Which of 9 crystals that contain cobalt has a density of states near the Fermi level of 0.947 states/eV per atom, to within 0.020 states/eV per atom? The density of states near the Fermi level is calculated with r2SCAN in VASP 6.6.1, one candidate at a time. Crystal structures were relaxed with PBEsol before these calculations. Below are the candidates and their already known mean atomic mass.

| candidate | structure | mean atomic mass (u) |
|---|---|---|
| Co2Pd5Pt | Pm | 105.6 |
| TaCo2Ru2W | Imm2 | 114.1 |
| Co2NiPt4Ir | P4/mmm | 143.6 |
| Co2NiPbO4 | P2/m | 56.0 |
| CoNiSi2 | Pmm2 | 43.4 |
| Co3Cu3Pt2 | P4mm | 94.7 |
| FeCo2Ni4Cu | Pmm2 | 59.0 |
| Al2CoIr | Pmma | 76.3 |
| MnGaCo2 | Heusler | 60.6 |

Earlier results for crystals that contain cobalt show that those with a higher mean atomic mass mostly have a higher density of states near the Fermi level. This guides the choice here, though the rule is drawn from crystals that contain cobalt only.

For Co2Pd5Pt, the first candidate, the density of states near the Fermi level is 0.840 states/eV per atom. That is too low, so next comes a crystal with a higher mean atomic mass: TaCo2Ru2W, at 114.1 u. It gives 0.956 states/eV per atom. The crystal matches the target of 0.947 states/eV per atom, so no further crystals need checking.